Setting the maximum zone-centre phonon frequency without LO shift of ZnSe (wurtzite) by adjustment of pressure

Calculations with PBEsol in VASP are used to find the pressure that brings the maximum zone-centre phonon frequency without LO shift of ZnSe (wurtzite) to 219.09 cm⁻¹ within 1.00 cm⁻¹. Only the following settings can be evaluated: 0, 1, 2, 3 and 4 GPa.

A first calculation at 0 GPa yields 213.97 cm⁻¹. The first run used the setting at one end of the available range, and its result was too low. Only settings on one side therefore remain, and the next run uses 2 GPa. It gives 224.71 cm⁻¹. Drawing a straight line through the two most recent results gives an estimate of about 1.0 GPa. At 1 GPa, the nearest setting available, the value is 219.54 cm⁻¹. This meets the tolerance, and the search is complete after three runs.